### Finding the share of Si replaced by Ge at which Si3N4 (P6_3/m) reaches the wanted volume per atom

Using PBEsol in Quantum ESPRESSO 7.5, we search for the share of Si replaced by Ge at which the volume per atom of Si3N4 (P6_3/m) equals 11.756 Å³ within 0.100 Å³. At present, runs can be done only at 0, 16.7, 66.7, 83.3 and 100 %.

The first run, at 83.3 %, gives 12.049 Å³.

Too high. One point gives no direction, so the second run is at 16.7 %, giving 10.781 Å³.

The last two runs, joined by a straight line, point to about 68 %. The nearest setting available is 66.7 %, which gives 11.722 Å³.

The target, 11.756 Å³, is met within tolerance. Search complete.

The table lists every run above in the order it was made.

| share replaced (%) | volume per atom (Å³) |
|---|---|
| 83.3 | 12.049 |
| 16.7 | 10.781 |
| 66.7 | 11.722 |